# Screening crystals of two elements for a target volume per atom

This search covers 11 crystals of two elements and targets a volume per atom of 13.0 Å³ within 0.8 Å³. The volume per atom is calculated for each candidate in turn, with PBE in the unnamed code. The candidates and their known mean atomic mass are as follows.

| candidate | structure | mean atomic mass (u) |
|---|---|---|
| Zn4S | Im-3m | 58.7 |
| Hf2B | P-3m1 | 122.6 |
| In2O3 | R-3c | 55.5 |
| WTe | wurtzite | 155.7 |
| Si3Sn | Cu3Au type | 50.7 |
| BiO3 | P4_132 | 64.2 |
| Al4Ni | I4/m | 33.3 |
| NaF | I4/mmm | 21.0 |
| Cs2Be | antifluorite | 91.6 |
| Ti4W | R-3m | 75.1 |
| Cd3Te2 | P-3m1 | 118.5 |

In earlier results for crystals of two elements, candidates with a higher mean atomic mass were mostly those with a larger volume per atom. This informs which one we try next. Our first calculation, for Si3Sn, yields 18.6 Å³. To bring the value down, the search moves to a lower mean atomic mass and takes Al4Ni (33.3 u), which gives 14.7 Å³. A straight line through the last two results puts the target at a mean atomic mass of about 25.7 u. The closest remaining candidate is NaF (21.0 u), which gives 13.0 Å³. The search ends here, since this crystal is the one that matches 13.0 Å³.